The question for AlNi (CsCl type) is at which biaxial strain in the (001) plane its in-plane stress reaches -3.1 GPa, within 0.3 GPa. We are answering it with PBEsol calculations in the unnamed plane-wave code. Runs are only possible at -1.5, -0.75, +0.75 and +1.5 %.

At +1.5 %, the starting point, the result is 3.4 GPa.

Our current value is too high, and more stretching needs more tensile stress. That tells us which side to search, so the next setting was -0.75 %, giving -1.7 GPa.

The linear estimate from the two most recent runs is about -1.37 %, so we went to the nearest available setting, -1.5 %. That gives -3.1 GPa.

This is close enough to the target of -3.1 GPa, and we stop after three runs.